Finding a crystal with a given maximum zone-centre phonon frequency without LO shift among crystals that contain cadmium

Among 13 crystals that contain cadmium, I look for one whose maximum zone-centre phonon frequency without LO shift is 308 cm⁻¹ within 7 cm⁻¹. Each candidate gets its own Stillinger-Weber calculation in LAMMPS 22 Jul 2025. The table gives the mean nearest-neighbour distance of each candidate, taken from earlier calculations.

| candidate | mean nearest-neighbour distance (Å) |
|---|---|
| Zn3Cd2SeS4 (R3m) | 2.39 |
| ZnCd3Te3Se (R3m) | 2.62 |
| Zn2Cd2SeS3 (Pmm2) | 2.42 |
| Cd2Hg6SeS7 (Cm) | 2.54 |
| CdHg2Te2S (P3m1) | 2.66 |
| CdHg3Se2S2 (P3m1) | 2.56 |
| Zn3CdSeS3 (Cm) | 2.39 |
| Cd2SeS (P6_3mc) | 2.55 |
| Cd6Te2SeS3 (Pmm2) | 2.60 |
| Zn2CdHgTe4 (I-4) | 2.69 |
| Cd3SeS2 (I-4m2) | 2.55 |
| ZnCdSe2 (Pmc2_1) | 2.50 |
| ZnCd2Hg3Te6 (Cm) | 2.74 |

The choice follows what earlier results show for crystals that contain cadmium, namely that the maximum zone-centre phonon frequency without LO shift tends to fall as the mean nearest-neighbour distance rises. The first candidate is Zn2CdHgTe4, with a maximum zone-centre phonon frequency without LO shift of 264 cm⁻¹. The result is below the target. Next is Cd6Te2SeS3, with a smaller mean nearest-neighbour distance of 2.60 Å, which gives 372 cm⁻¹. Linear estimate from the last two runs: a mean nearest-neighbour distance of about 2.65 Å. Of those left, CdHg2Te2S (2.66 Å) is nearest and gives 320 cm⁻¹. After three runs, I stopped the search at this point. The results so far and the rule guiding the search place the wanted crystal at a mean nearest-neighbour distance between 2.66 Å and 2.69 Å, yet none of the candidates I have not tried falls in that interval. The closest result was that of CdHg2Te2S, at 320 cm⁻¹.